# On the share of Si replaced by Ge at which Si2N2O (Cmc2_1) attains a set bulk modulus

Sought: the share of Si replaced by Ge at which the bulk modulus of Si2N2O (Cmc2_1) reaches 133.2 GPa, within 3.0 GPa. This is answered by calculations with PBE in the unnamed code. The available settings are limited to 0, 25, 50, 75 and 100 %.

The search begins at 25 %, which gives 116.8 GPa. This is too low. With one run, the direction is not yet known, so a second run is made at 50 %, giving 98.2 GPa. A straight line through the last two runs reaches the target at about 3 %. The nearest available setting, 0 %, gives 131.2 GPa. This result lies within the tolerance, so no further runs are needed. Total: three runs.